For Al4NiPt2Ir (Pmm2), the goal is a lattice parameter a of 2.961 Å within 0.002 Å, and the share of Al replaced by Cd that gives it is sought through PBEsol calculations in VASP. The available settings were limited to 0, 6.25, 12.5 and 25 %.

The search begins at 12.5 %, with a result of 2.941 Å. Since the value is below the target and a single run gives no direction, a second run follows at 6.25 %, giving 2.953 Å. From a linear estimate through the last two runs, the target lies near 2.1 %, so the next run is at 0 %, the closest setting available. It gives 2.961 Å. With 2.961 Å at 0 %, the target is met after three runs.